Which of 8 crystals of space group P2_1/m has a minimum direct gap of 4.9 eV, within 0.2 eV? This is answered by calculating the minimum direct gap of one candidate at a time, with r2SCAN+D3(BJ)-ATM in the unnamed plane-wave code.

The following table collects the volume per atom of the candidates, as found in earlier calculations.

```
candidate	volume per atom (Å³)
La2Si2O7	14.7
SnH9C3I	13.7
TaNbO5	13.8
ZrS3	21.0
SnH9C3Cl	11.7
BiSbS3	26.0
SnH9C3Br	12.3
SiH9C3Cl	11.0
```

Within crystals of space group P2_1/m, previous results show an opposite trend between the two properties: as the volume per atom increases, the minimum direct gap mostly decreases. The next candidate is chosen with this in mind. The search starts with SiH9C3Cl, whose minimum direct gap turns out to be 6.4 eV. Too high, so the next choice is TaNbO5, whose volume per atom is larger (13.8 Å³). The result is 3.4 eV. By a linear estimate from the last two results, the target corresponds to a volume per atom near 12.4 Å³. The closest remaining candidate is SnH9C3Br (12.3 Å³), which yields 4.9 eV. This crystal meets the target of 4.9 eV, which ends the search.